I wanted to find the biaxial strain in the (0001) plane at which Ga3Sb2As (P3m1) has a density of 5.179 g/cm³ (tolerance 0.007 g/cm³), so I ran the chgnet package with CHGNet 0.3.0 at several settings. The settings available to me are 0, +1, +2 and +3 %, and nothing in between.

My first run, at 0 %, gave 5.278 g/cm³. The last result was too high, and since stretching a crystal usually lowers its density, +1 % was the sensible next setting. That run gave 5.227 g/cm³. A straight line through the last two runs reaches the target at about +1.9 %. The nearest setting I could use was +2 %, and it gave 5.178 g/cm³. This meets the target of 5.179 g/cm³ within the tolerance, and I ended the search after three runs.